Finding the pressure that gives InAgO2 (R-3m) a chosen lattice parameter a

For InAgO2 (R-3m), we search for the pressure that brings the lattice parameter a to 3.2224 Å, accepting any result within 0.0090 Å. All runs use PET-OMAD-S in UPET. Runs are available at 0, 5, 10 and 20 GPa and at no other settings.

A first calculation at 0 GPa returns 3.2858 Å. The value obtained so far is too high. Since pressure usually shortens the lattice parameters, the next run uses 5 GPa, which gives 3.2287 Å. With this result inside the tolerance, we stop after two runs.